A search among crystals that contain caesium for a given mean nearest-neighbour distance

Among 11 crystals that contain caesium, the target is a mean nearest-neighbour distance of 2.97 Å to within 0.03 Å. Calculations use PBEsol+D3(BJ) in SIESTA and treat one candidate at a time. The mean atomic mass of each candidate is known in advance:

| candidate | structure | mean atomic mass (u) |
|---|---|---|
| Cs2NaLaCl6 | Fm-3m | 64.0 |
| Cs2AgBiF6 | Fm-3m | 69.7 |
| Cs2CuBiF6 | Fm-3m | 65.2 |
| CsLiSnN2 | P-4m2 | 57.3 |
| CsCu3S2 | C2/m | 64.6 |
| CsPbCl3 | cubic perovskite | 89.3 |
| Cs2Tl2BrCl5 | I4mm | 93.2 |
| CsCdCO3F | P-6m2 | 46.3 |
| CsPbF3 | cubic perovskite | 79.4 |
| Cs2InTlF6 | Fm-3m | 69.9 |
| Cs2NaLaBr4Cl2 | I4/mmm | 81.8 |

Among crystals that contain caesium, a higher mean atomic mass has mostly gone with a larger mean nearest-neighbour distance in earlier results, and the search uses this as a guide. For CsPbCl3, the first candidate, the mean nearest-neighbour distance comes out at 3.02 Å. The result exceeds the target. Moving to a lower mean atomic mass, we take Cs2NaLaBr4Cl2 (81.8 u), which gives 2.95 Å. With this result the crystal in question is found, after two runs.